Search over share of Se replaced by S for a target mean nearest-neighbour distance in CrGe2Se3 (Immm)

At which share of Se replaced by S does the mean nearest-neighbour distance of CrGe2Se3 (Immm) come to 2.721 Å, within 0.007 Å? Calculations with PET-OMat-S in UPET 0.3.1 are used to answer this. Only the settings 0, 33.3, 66.7 and 100 % were available for the runs.

With the setting at 66.7 %, the first result is 2.640 Å. Since the value is below the target and a single run gives no direction, a second run follows at 33.3 %, giving 2.641 Å.

The direction was right, the distance not. At 0 %, further on, the result is 2.722 Å. That result lies close enough to 2.721 Å, so no further run is needed. Exactly 2.721 Å would, by interpolation between the runs, correspond to about 0.4 %.